The task is to find the biaxial strain in the (0001) plane that gives Al2O3 (R-3c) a band gap of 5.362 eV within 0.030 eV. Each run is a PBE calculation in Quantum ESPRESSO. Only 0, +0.75, +1.5 and +2.25 % are available as settings for the runs.

A first calculation at +2.25 % returns 5.133 eV. The first result, taken at the outermost setting, was under the target. The search can only move one way from there, so +0.75 % followed, giving 5.572 eV. From the last two runs, a linear estimate lands at about +1.47 %. At +1.5 %, the closest setting available, the result is 5.352 eV. With this result inside the tolerance, the search is complete after three runs.